I search for the biaxial strain in the (0001) plane that gives Si3Ge4 (R3m) a volume per atom of 20.313 Å³, within 0.060 Å³. The runs use Tersoff in LAMMPS 22 Jul 2025. I can run the calculations at -3.6, -2.4, -1.2 and 0 % and at no other settings.

The first result, at 0 %, is 21.461 Å³. The value so far is too high. Since stretching a crystal usually gives it more volume, I move to -1.2 %, which gives 21.070 Å³. A straight line through the last two runs reaches the target at about -3.5 %. The nearest setting available is -3.6 %, and it gives 20.313 Å³. That is within the tolerance, and the search stops here.